# Determining the biaxial strain in the (0001) plane that yields a target in-plane stress in AlBiO3 (R3m)

The aim is to determine the biaxial strain in the (0001) plane at which the in-plane stress of AlBiO3 (R3m) reaches -10.80 GPa to within 0.90 GPa. The question is addressed through calculations with r2SCAN in GPAW 26.7.0. Runs were possible at -2.4, -1.2, +1.2 and +2.4 % only, and the discussion below is confined to these settings.

The search begins at +2.4 %, where the result is 8.28 GPa. At +1.2 %, the calculation gives 4.36 GPa. This setting was selected because the preceding value was too high and because more stretching needs more tensile stress. Linear estimation from the two latest runs suggests a setting of about -3.4 %. The nearest available choice, -2.4 %, is calculated next and yields -10.21 GPa. With this result, the target of -10.80 GPa is met within the tolerance, and the search concludes after three runs.